Search over share of Zn replaced by Mg for a chosen maximum zone-centre vibration frequency of ZnO (rock salt)

I want to know at which share of Zn replaced by Mg the maximum zone-centre vibration frequency of ZnO (rock salt) reaches 481 cm⁻¹, within 4 cm⁻¹. I answer this with PBEsol calculations in SIESTA. The available runs cover 0, 25, 50, 75 and 100 % and nothing in between.

My first calculation is at 50 %. It gives 503 cm⁻¹. The value is too high. With a single run I cannot tell the direction, so I make a second run at 75 %, which gives 513 cm⁻¹. That moved away from the target. I switch to 25 %, on the other side, and get 479 cm⁻¹. This result meets the target within the tolerance, and three runs were enough. Between the runs, the interpolated setting for exactly 481 cm⁻¹ is about 27.1 %.